The aim is to find, among 14 crystals of three elements, one with a minimum direct gap of 4.1 eV, within a tolerance of 0.1 eV. The calculations use r2SCAN in GPAW and are done one candidate at a time.

Earlier calculations provide the formation energy for all candidates. They are collected here.

| candidate | structure | formation energy (eV/atom) |
|---|---|---|
| BaTiO3 | P6_3/mmc | -3.21 |
| MgZn3O4 | Pm | -1.93 |
| MgSiO3 | R-3c | -2.72 |
| Cs2TeI6 | Fm-3m | -1.13 |
| GeSn6C5 | P31m | 0.69 |
| CaTiO3 | cubic perovskite | -3.36 |
| Ge7Te6Se | R3 | -0.05 |
| Zr3Hf2O10 | C2/m | -3.71 |
| Cd3SeS2 | R3 | -0.80 |
| AlCuS2 | Pmn2_1 | -0.89 |
| Tl2CO3 | P6_3/mcm | -1.15 |
| KHgSe | C2/m | -0.82 |
| Ca2PBr | P-6m2 | -1.61 |
| TiWO5 | I4mm | -2.55 |

Among crystals of three elements, a higher formation energy has mostly gone with a smaller minimum direct gap in earlier results. We use this to pick the next candidate.

The search begins with TiWO5, and the result is 1.1 eV.

The value lies below the target. The next candidate, Zr3Hf2O10, has a lower formation energy of -3.71 eV/atom and yields 4.1 eV.

That matches the target of 4.1 eV, so this crystal is the one sought.